**Finding the biaxial strain in the (001) plane at which TiH2 (I4/mmm) reaches a given density of states near the Fermi level**

We want to find the biaxial strain in the (001) plane that brings the density of states near the Fermi level of TiH2 (I4/mmm) to 0.40 states/eV per atom, with a tolerance of 0.01 states/eV per atom, using rSCAN calculations in Quantum ESPRESSO 7.5. We start from structures that had already been relaxed with r2SCAN. We are restricted to the settings -1.6, -0.8, 0, +0.8 and +1.6 %, and no other runs can be performed.

The first run, at +1.6 %, gives 0.27 states/eV per atom. The value from the first run, made at an extreme setting, is too low. Because no setting lies further out on that side, the search must turn toward the others, and the next run, with +0.8 %, gives 0.29 states/eV per atom. The value moved the right way, though not far enough. A run further on, at 0 %, gives 0.34 states/eV per atom. A linear estimate from the last two points puts the target at roughly -0.96 %, so the next run is at -0.8 %, the nearest setting we can use. It yields 0.40 states/eV per atom. The result lies within the tolerance, and the search for 0.40 states/eV per atom is complete after four runs.

The table below lists all the runs described above, in the order in which they were made.

\begin{tabular}{lr}
\hline
strain (\%) & DOS within 0.2 eV of the Fermi level (states/eV per atom) \\
\hline
1.6 & 0.27 \\
0.8 & 0.29 \\
0 & 0.34 \\
-0.8 & 0.40 \\
\hline
\end{tabular}